Using LDA in GPAW 26.7.0, calculate the work function of 11 films with (0001) faces one by one until one comes to 5.1 eV within 0.1 eV. Mean nearest-neighbour distance for each candidate, from earlier calculations:

```
candidate	crystal structure	film	mean nearest-neighbour distance (Å)
FeNi(0001)	–	8 Å, Fe at the surface	2.4147
BaPb3(0001)	R-3m	14.2 Å	3.3248
Mn3Ga(0001)	P6_3/mmc	8.1 Å	2.3505
Li2Mg(0001)	–	15 Å, Mg at the surface	3.0087
MoSi2(0001)	P6_222	13.1 Å	2.4853
Li2Ag(0001)	–	15 Å, Ag at the surface	2.7572
TaSi2(0001)	P6_222	4.4 Å	2.5395
Cu3Sn(0001)	P6_3/mmc	6.3 Å	2.5828
Hf(0001)	P6/mmm	13.1 Å	2.8379
KMo3S3(0001)	P6_3/m	10.9 Å	2.5238
Tl3Pb(0001)	P6_3/mmc	8.4 Å	3.2965
```

For films with (0001) faces, a larger mean nearest-neighbour distance has mostly gone with a smaller work function in earlier results. This guides the choice here.

Started with MoSi2(0001). Its work function comes out at 4.5 eV. The value is too low, so the next pick has a smaller mean nearest-neighbour distance. Mn3Ga(0001), with 2.3505 Å, gives 5.1 eV. This crystal meets the target of 5.1 eV. Search ended after two runs.